Finding the strain along [001] under uniaxial stress that gives Si3GeSnC3 (Pm) the wanted volume per atom

I looked for the strain along [001] under uniaxial stress that brings the volume per atom of Si3GeSnC3 (Pm) to 13.550 Å³, within 0.008 Å³, using LDA in CP2K. We can only run at -0.75, 0, +0.75 and +1.5 %, which means the closest match among those is the best we can report.

The first setting tried is 0 %, which gives 13.499 Å³. The value so far is too low. Since stretching a crystal usually gives it more volume, the next setting to try is +0.75 %, which gave 13.554 Å³. That sits within the tolerance of the target, so no further runs are needed. Total: two runs.